## Tuning the in-plane stress of IrRu (WC type) by biaxial strain in the (10-10) plane

At what biaxial strain in the (10-10) plane does IrRu (WC type) have an in-plane stress of -7.721 GPa, within 0.800 GPa? Calculations with PBEsol in VASP answer this. The data cover the settings -1, -0.5, +0.5 and +1 % and no others.

Starting at +1 % yields 7.357 GPa. It is known that more stretching needs more tensile stress. With the current value too high, the next run uses -0.5 % and yields -3.995 GPa. On a straight line through the previous two results the target falls at about -0.99 %. Running at -1 %, the nearest setting, gives -8.193 GPa. With that, the result lies within the tolerance, and the search stops after three runs.